Search over pressure for the density of LaS (rock salt)

LaS (rock salt): the pressure that gives a density of 5.772 g/cm³ within 0.005 g/cm³ is sought. Each run uses PET-OMAD-S in UPET. Runs are possible only at 0, 0.5, 1 and 1.5 GPa.

First run at 0 GPa gives 5.748 g/cm³. As pressure raises the density, a value that is too low calls for a step toward 0.5 GPa. That run gives 5.774 g/cm³. This result is close enough to 5.772 g/cm³, and the search ends.